This section describes a search: at which share of Zr replaced by Sn does the formation energy of Zr3HfO8 (P-42m) come to -2.8511 eV/atom, within 0.1000 eV/atom? The calculations were done with vdW-DF, using SIESTA. Only the settings 0, 33.3, 66.7 and 100 % can be computed, and the search is restricted to these values.

The search begins at 0 %, with a result of -3.6299 eV/atom.

Since the first run, at the very edge of the range, fell short of the target, the search could only move one way. The run at 33.3 % followed and returned -3.0880 eV/atom.

We need to go further in the same direction, and 100 % gives -1.9951 eV/atom.

Since the results at 33.3 % and 100 % bracket the target, the next run is at 66.7 %, between the two. This gives -2.5392 eV/atom.

The search ends without a match. The target of -2.8511 eV/atom falls between the results for 33.3 % and 66.7 %, which are neighbours among the available settings, yet both miss it by more than the tolerance. Of the two, 33.3 % comes closest at -3.0880 eV/atom. Interpolating linearly, the target would be reached at about 48 %.